To find a crystal with a band gap of 0.40 eV, within 0.03 eV, among 8 crystals of space group I-4 that contain tellurium, we calculate the band gap of the candidates one by one, with PBE in GPAW. The crystal structures were relaxed beforehand with r2SCAN. For every candidate we already have the mean atomic mass, and the table gives it.

```
candidate  mean atomic mass (u)
ZnGaInTe4                108.62
Cd4HgTe5                 128.82
Be4HgTe5                  87.46
Zn4HgTe5                 110.01
ZnIn2Te4                 115.06
ZnGa2Te4                 102.18
Mg4HgTe5                  93.58
Sc2CdTe4                 101.82
```

Among crystals of space group I-4 that contain tellurium, a higher mean atomic mass has mostly gone with a smaller band gap in earlier results. We use this to decide which candidate to try. We start with Be4HgTe5, which gives 1.98 eV. The result exceeds the target. Next comes Cd4HgTe5, with a higher mean atomic mass of 128.82 u, and it gives 0.39 eV. This crystal satisfies the requirement, and we can stop after two runs.